**Finding a target maximum zone-centre phonon frequency without LO shift among crystals that contain indium**

A maximum zone-centre phonon frequency without LO shift of 306.59 cm⁻¹, within 10.00 cm⁻¹, is looked for among 9 crystals that contain indium. Candidates are calculated singly with SevenNet-0 in SevenNet.

From earlier calculations, the following values of volume per atom are available for the candidates:

| candidate | structure | volume per atom (Å³) |
|---|---|---|
| ScZn4InO7 | P6_3/mmc | 12.837 |
| AlGaIn2O6 | P-6m2 | 11.619 |
| In2CO | P3m1 | 16.932 |
| In6Se7 | P2_1/m | 27.135 |
| AlGa3InAs5 | Imm2 | 24.835 |
| In3Ag5O4 | Pm | 18.001 |
| Al3In2N5 | Immm | 10.601 |
| InFeO3 | R32 | 11.953 |
| AlGaInP3 | Imm2 | 22.514 |

Previous calculations on crystals that contain indium mostly show a lower maximum zone-centre phonon frequency without LO shift for those with a larger volume per atom. The search was guided accordingly.

A first calculation for In2CO yields 567.75 cm⁻¹. With the result above the target, In6Se7 is calculated next, as its volume per atom of 27.135 Å³ is larger. This yields 205.87 cm⁻¹. Following a straight line through the last two results, a volume per atom of about 24.295 Å³ should fit. AlGa3InAs5, with 24.835 Å³, is the nearest remaining and gives 320.25 cm⁻¹. Search outcome: no match. According to the guiding rule and the values computed so far, the wanted crystal should have a volume per atom in the range 24.835 Å³ to 27.135 Å³. No candidate left untested falls within this range. The closest value, 320.25 cm⁻¹, was given by AlGa3InAs5.